### TiWSi4 (Amm2): the biaxial strain in the (001) plane that gives a chosen mean nearest-neighbour distance

Goal: the biaxial strain in the (001) plane at which the mean nearest-neighbour distance of TiWSi4 (Amm2) reaches 2.50 Å, within 0.01 Å. Calculations use PET-OMat-S in UPET 0.3.1. The choice is limited to -3.6, -2.4, -1.2 and 0 %. Runs at other settings are not possible.

Starting point: 0 %. Result: 2.54 Å.

The result is too high. From physics, stretching a crystal usually moves its atoms apart. That points to -2.4 % as the next setting. -2.4 % gives 2.50 Å. This is close enough. The search is complete after two runs.